# Finding a match in effective electron mass among crystals that contain chlorine

The question is which of 13 crystals that contain chlorine has an effective electron mass of 0.718 mₑ, within 0.020 mₑ. I calculated the effective electron mass with PBEsol in VASP 6.6.1, one candidate at a time. From earlier calculations we already know the band gap of every candidate:

| candidate | structure | band gap (eV) |
|---|---|---|
| Zn3As2S2Cl8 | C2/m | 2.4 |
| BaZrCl2O2 | P4mm | 1.8 |
| Ca2BiCl | P3m1 | 0.9 |
| K2ClF | P4/mmm | 5.1 |
| Cu2ICl | P3m1 | 0.5 |
| NaTlCl2 | P4/mmm | 2.7 |
| CsKAgSbCl6 | F-43m | 1.1 |
| Cs4Pb4BrCl11 | Pm | 3.1 |
| CaCl2 | fluorite | 4.7 |
| CsKInAgCl6 | F-43m | 0.8 |
| LiAgBrCl | P3m1 | 2.1 |
| RbAuCl3 | C2/m | 0.6 |
| CsPbBrCl2 | P4/mmm | 1.5 |

Among crystals that contain chlorine, the earlier data show band gap and effective electron mass mostly rising together: a larger band gap usually means a larger effective electron mass. The choice of candidates follows that. The first calculation is for Cs4Pb4BrCl11. It gives 0.755 mₑ. That's above the target. Next is Zn3As2S2Cl8, whose band gap is smaller at 2.4 eV, and it gives 1.616 mₑ. Zn3As2S2Cl8 went in the opposite direction to what the band gap suggested, so the band gap is only a rough guide. Since the result is above the target, I picked a crystal with a smaller band gap, Cu2ICl with 0.5 eV, and got 0.188 mₑ. A straight line through the last two results puts the target at a band gap of about 1.2 eV. Of the candidates left, CsKAgSbCl6 is closest (1.1 eV), and it gives 0.348 mₑ. Too low means going to a larger band gap. For BaZrCl2O2 (band gap 1.8 eV) the result is 0.719 mₑ. It's within the tolerance, so this is the one. Total: five runs.